The minimum direct gap of Si5Ge (P3m1) depends on the strain along [0001] under uniaxial stress. We look for the strain along [0001] under uniaxial stress that gives 1.643 eV, within 0.020 eV. For this we run TASK calculations in GPAW 26.7.0. Structure relaxation was done separately, with PBE. The calculations can be done only at -2, -1, 0, +1 and +2 %.

We begin with 0 %. This gives 1.969 eV. We are above the target. With one run, the trend is unknown. The next run is at +1 % and gives 2.010 eV. The direction was wrong. We switch to the other side with −2 %. This gives 1.640 eV. This result matches 1.643 eV within the tolerance. So the search is complete.